## Searching among crystals of three elements for a target transverse speed of sound

The task is to find, among 11 crystals of three elements, a crystal with a transverse speed of sound of 4.5 km/s, within 0.1 km/s. Candidates are calculated one after another with MACE-MPA-0 in MACE.

The mean atomic mass is already known for each candidate and is listed below.

```
candidate  structure  mean atomic mass (u)
ZrTaCu          I4mm                111.91
Al2PN           P3m1                 24.74
Y2CuO4        I4/mmm                 43.62
Fe7NiPt8        Cmmm                125.64
Ru8Si7Ge          Cm                 67.36
WMo3N4          Fmm2                 65.96
LiZnGe        P6_3mc                 48.32
Mn3Zn2Au        Cmmm                 82.09
Cd2SnO4         Imma                 58.22
SrMgO2        P4/mmm                 35.98
ScVAl2          Pmmm                 37.47
```

Among crystals of three elements, a higher mean atomic mass has mostly been found together with a lower transverse speed of sound in earlier results. The search makes use of this.

1. Starting with ZrTaCu, the transverse speed of sound is found to be 1.7 km/s.
2. The value is below the target, which points to a lower mean atomic mass. Accordingly, SrMgO2 (mean atomic mass 35.98 u) is calculated and gives 4.1 km/s.
3. Since the value lies below the target, Al2PN follows, with its lower mean atomic mass of 24.74 u. It yields 4.5 km/s.

With this value the target of 4.5 km/s is met within the tolerance, and this crystal is taken as the one sought.